## Matching a target ionisation energy across films that contain boron

This search asks which of 15 films that contain boron has an ionisation energy of 5.531 eV, within 0.060 eV. We calculate the ionisation energy with PBEsol in Quantum ESPRESSO 7.5, one candidate at a time. Earlier calculations give the band gap of each candidate, listed below.

```json
[
  {"candidate": "Ba2CaB2O6(100)", "crystal structure": "C2/m", "film": "8.4 Å", "band gap (eV)": 3.08},
  {"candidate": "B4PN3(11-20)", "crystal structure": "P3m1", "film": "5.4 Å", "band gap (eV)": 1.02},
  {"candidate": "AlB2N3(11-20)", "crystal structure": "P3m1", "film": "4.1 Å", "band gap (eV)": 0.82},
  {"candidate": "LaBO3(010)", "crystal structure": "Pnma", "film": "10.2 Å", "band gap (eV)": 3.71},
  {"candidate": "Al2B3P5(010)", "crystal structure": "Cm", "film": "6.8 Å", "band gap (eV)": 0.70},
  {"candidate": "VZn2BAs4(100)", "crystal structure": "I-4", "film": "5.3 Å", "band gap (eV)": 0.27},
  {"candidate": "GaBSbAs(11-20)", "crystal structure": "R3m", "film": "7.7 Å", "band gap (eV)": 0.55},
  {"candidate": "GaBSb2(11-20)", "crystal structure": "R3m", "film": "4.0 Å", "band gap (eV)": 0.88},
  {"candidate": "GaCu2BSe4(100)", "crystal structure": "I-4", "film": "10.8 Å", "band gap (eV)": 0.29},
  {"candidate": "GaB2As3(110)", "crystal structure": "Cmc2_1", "film": "5.4 Å", "band gap (eV)": 0.67},
  {"candidate": "GaB2N3(100)", "crystal structure": "Imm2", "film": "4.1 Å", "band gap (eV)": 0.97},
  {"candidate": "Ca2ZrGeB2P2(100)", "crystal structure": "–", "film": "8 Å, Zr at the surface", "band gap (eV)": 0.26},
  {"candidate": "B3Sb2As(100)", "crystal structure": "Imm2", "film": "7.2 Å", "band gap (eV)": 0.26},
  {"candidate": "Al2BAs3(010)", "crystal structure": "Imm2", "film": "17.1 Å", "band gap (eV)": 0.42},
  {"candidate": "AlB3N4(11-20)", "crystal structure": "P3m1", "film": "5.4 Å", "band gap (eV)": 2.48}
]
```

For films that contain boron, earlier results link a larger band gap to a higher ionisation energy in most cases, and the choice of the next candidate follows this trend.

We start with AlB2N3(11-20), whose ionisation energy comes out as 5.117 eV. To raise the value, the next candidate is B4PN3(11-20), with a larger band gap of 1.02 eV. It gives 5.179 eV. Too low, so we choose AlB3N4(11-20), whose band gap is larger at 2.48 eV. Its result is 5.551 eV. This crystal reaches the target of 5.531 eV within the tolerance, and the search stops.